Which biaxial strain in the (10-10) plane gives Al2GaInO6 (R3) a mean nearest-neighbour distance of 1.8873 Å, within 0.0020 Å? Runs with LDA in CP2K 2026.2 settle this. The runs are restricted to -3.6, -2.4, -1.2 and 0 %, and no other settings are available.

Starting at 0 %, the calculation gives 1.8984 Å. So far the result is too high, and stretching a crystal usually moves its atoms apart. This points to -1.2 %, where we obtain 1.8864 Å. This is within the tolerance of the target, so the search ends here.